Finding the biaxial strain in the (001) plane that gives AgHgAsS3 (Cc) the wanted effective hole mass

Using PBE in GPAW, we look for the biaxial strain in the (001) plane at which the effective hole mass of AgHgAsS3 (Cc) equals 1.17 mₑ to within 0.01 mₑ. Keep in mind that calculations are available only at -1, -0.5, 0, +0.5 and +1 %, so the answer has to be one of these settings.

We start at 0 % and obtain 1.15 mₑ. Since the result lies below the target and a single run shows no trend, we add a run at -1 %. It gives 1.10 mₑ. Fitting a straight line to the last two results suggests +0.40 %. Rounding to the nearest available setting, we run +0.5 % and get 1.17 mₑ. This is within the tolerance, so the search stops here.

Below, the runs described above are listed in the order in which they were carried out.

| strain (%) | hole mass (mₑ) |
|---|---|
| 0 | 1.15 |
| -1 | 1.10 |
| 0.5 | 1.17 |